### Searching crystals of space group P6_3/mmc for a target density

Which of 13 crystals of space group P6_3/mmc has a density of 5.1 g/cm³, within 0.4 g/cm³? The density is determined for one candidate at a time with the unnamed plane-wave code using PBEsol. Listed below is the known mean atomic mass of each candidate crystal.

```
candidate  mean atomic mass (u)
NiCu3                      62.3
ZnO                        40.7
BaZnSi                     76.9
HfTaN2                     96.9
Cu3Pd                      74.3
Hf2InN                    121.5
LiNbO2                     33.0
MnNiSn                     77.4
Ir3W                      190.1
Ti3AlN2                    33.1
TiAlMo2C2                  48.5
Nb3AlC2                    55.0
MnGaPt                    106.6
```

Earlier results for crystals of space group P6_3/mmc show that those with a higher mean atomic mass mostly have a higher density, and this trend guided the choice of candidates.

The search starts with MnNiSn, for which the calculation gives 9.0 g/cm³.

The value lies above the target, which points to a candidate whose mean atomic mass is lower. For TiAlMo2C2, with 48.5 u, the result is 6.8 g/cm³.

As the result exceeds the target, the search turns to a crystal with a lower mean atomic mass, namely Ti3AlN2 (33.1 u), and obtains 4.7 g/cm³.

This value matches the target of 5.1 g/cm³ within the tolerance, so this crystal is the one sought.